Task: find the pressure at which the mean nearest-neighbour distance of Al2SbAs (P4/mmm) reaches 2.6999 Å, within 0.0020 Å. Calculations with PBEsol in VASP. Runs are available only at 0, 1, 2 and 4 GPa.

Start at 0 GPa. Result: 2.7452 Å. The result is too high, and pressure usually brings the atoms closer together. That points to 2 GPa, which was run next and gives 2.7213 Å. A line through the last two results gives about 3.8 GPa. Nearest setting is 4 GPa, result 2.6998 Å. That meets the tolerance. No further runs needed.